## Screening crystals that contain antimony by their band gap

Here we search 15 crystals that contain antimony for one whose band gap comes to 4.8 eV within 0.2 eV. Calculations with HSE06@PBE in GPAW are run for one candidate at a time. Keep in mind that a different method, PBE, was used to relax the crystal structures before these calculations were done.

For each candidate we already know the mean atomic mass, as the following table shows.

| candidate | structure | mean atomic mass (u) |
|---|---|---|
| KSbP2O8 | R-3 | 29 |
| Sr2AlSbO6 | Fm-3m | 42 |
| MgSbF5 | P2_1/c | 34 |
| HfZnSb2 | R3m | 122 |
| Al2SbAs2P | Cm | 59 |
| AlBSbP | R3m | 48 |
| K2TaSbO6 | Fm-3m | 48 |
| Al4Sb2AsP | Fmm2 | 57 |
| AlB4SbAs4 | Cm | 49 |
| Sr4Sb2O | I4/mmm | 87 |
| Li2NbSbO6 | R-3 | 32 |
| Al3Ga3Sb3As2P | P31m | 70 |
| Al2GaInSb4 | Pm | 91 |
| Sb2As2Te5Se | Pm | 111 |
| Sr6BiSbN2 | Fm-3m | 88 |

For crystals that contain antimony, earlier results show that the mean atomic mass and the band gap mostly move in opposite directions, so that a higher mean atomic mass goes with a smaller band gap. We used this trend to pick the next candidate.

The first candidate is Sr4Sb2O, and its band gap comes out as 1.7 eV. The result is below the target. Following the rule of thumb, we turn to a lower mean atomic mass and try Li2NbSbO6 (32 u), which gives 4.4 eV. Since we are below the target, we look for a lower mean atomic mass. For KSbP2O8 it is 29 u, and the result is 4.8 eV. This is the crystal we were looking for, so the search ends here after three runs.